# Matching a wanted longitudinal speed of sound among crystals of space group Pmm2 that contain silicon

Among 10 crystals of space group Pmm2 that contain silicon, we seek one whose longitudinal speed of sound is 6.57 km/s, within 0.09 km/s. Calculations with PET-OMat-S in UPET check the candidates one at a time.

One property is known from the start: the mean atomic mass. The table lists it for every candidate.

```
candidate	mean atomic mass (u)
HfVW2Si4	89
Ti3MoSi4	44
Si5Pb3	95
Si5Sn3	62
NiMoSiGe	64
TiNbSi2	49
TiMoSi2	50
PtIrSi2	111
ZrVSiGe	61
Si5Ge3	45
```

Earlier results give a useful hint, at least for crystals of space group Pmm2 that contain silicon. The mean atomic masses and longitudinal speeds of sound mostly move in opposite directions. So a candidate with a higher mean atomic mass likely has a lower longitudinal speed of sound.

1. For NiMoSiGe, the first candidate, the longitudinal speed of sound is 5.49 km/s.
2. The result is below the target. We turn to a crystal with a lower mean atomic mass: Si5Ge3, at 45 u. Its result is 6.51 km/s.

This is the crystal the search was looking for.